**Finding the share of S replaced by Te that gives Ga8Se5S3 (single layer) a chosen lattice parameter a**

For Ga8Se5S3 (single layer), the question is at which share of S replaced by Te the lattice parameter a reaches 3.82 Å, within 0.01 Å. Calculations with PBEsol in GPAW answer it one run at a time. The calculations can only be carried out at a fixed set of settings, namely 0, 33.3, 66.7 and 100 %.

Starting at 33.3 %, the calculation returns 3.75 Å. This falls short of the target. One result alone cannot tell us the direction to go, so we try 100 % next and get 3.87 Å. The last two points, joined by a straight line, suggest about 72 %. So the next run is at 66.7 %, the nearest setting, with a result of 3.82 Å. The target of 3.82 Å has now been reached closely enough, and the search finishes after three runs.